# Crystals of space group P4/mmm: matching a target density

Target: a density of 10.0 g/cm³, within 0.2 g/cm³. The candidates are 9 crystals of space group P4/mmm. Their density is calculated one by one with SevenNet-0 in SevenNet.

The table below gives the known mean atomic mass of each candidate.

```json
[
  {"candidate": "ZnIn2SiO6", "mean atomic mass (u)": 41.91},
  {"candidate": "Rb2SnPbF6", "mean atomic mass (u)": 61.08},
  {"candidate": "ZrHfS4", "mean atomic mass (u)": 66.33},
  {"candidate": "ZrHfCO", "mean atomic mass (u)": 74.43},
  {"candidate": "LaPb2BiO6", "mean atomic mass (u)": 85.83},
  {"candidate": "KSrZr2O6", "mean atomic mass (u)": 40.52},
  {"candidate": "LaTiSeO2", "mean atomic mass (u)": 59.55},
  {"candidate": "ZnNi", "mean atomic mass (u)": 62.04},
  {"candidate": "CaOsSO2", "mean atomic mass (u)": 58.87}
]
```

Earlier results cover crystals of space group P4/mmm. In them, a higher density usually accompanies a higher mean atomic mass. That trend guides which candidate comes next.

LaTiSeO2 is calculated first. Its density is 6.0 g/cm³. The result is too low. Next comes ZrHfCO, with a higher mean atomic mass of 74.43 u. Its value is 10.0 g/cm³. That is the crystal looked for. No further candidates are needed.